# Search for a target shear modulus among crystals of the CsCl type

Out of 10 crystals of the CsCl type, the search looks for one with a shear modulus of 37 GPa ± 2 GPa. Each candidate is calculated in turn with r2SCAN in GPAW. The table below lists, for each candidate, the volume per atom obtained in earlier calculations.

<table>
<tr><th>candidate</th><th>volume per atom (Å³)</th></tr>
<tr><td>AlNi</td><td>11.8</td></tr>
<tr><td>ScCu</td><td>17.0</td></tr>
<tr><td>LiPt</td><td>12.7</td></tr>
<tr><td>HfRu</td><td>16.9</td></tr>
<tr><td>YAg</td><td>23.8</td></tr>
<tr><td>GaNi</td><td>11.9</td></tr>
<tr><td>ScCd</td><td>21.8</td></tr>
<tr><td>ScAg</td><td>19.9</td></tr>
<tr><td>LaTe</td><td>30.6</td></tr>
<tr><td>LaAg</td><td>27.8</td></tr>
</table>

The search draws on a tendency seen in earlier results for crystals of the CsCl type, where those with a larger volume per atom mostly have a lower shear modulus.

1. LaTe is taken first. Its shear modulus comes out as 28 GPa.
2. This result is too low. A crystal with a smaller volume per atom is therefore next. This is LaAg, with a volume per atom of 27.8 Å³. It gives 19 GPa.
3. The result for LaAg moved away from the target, contrary to the rule of thumb. The volume per atom therefore does not determine the outcome alone. Since the result is below target, YAg is chosen for its smaller volume per atom of 23.8 Å³. It gives 31 GPa.
4. The straight line through the two most recent results reaches the target at a volume per atom of about 21.8 Å³. ScCd, whose volume per atom of 21.8 Å³ is nearest, yields 37 GPa.

With this result the target of 37 GPa is met within the tolerance, and this crystal is therefore the answer.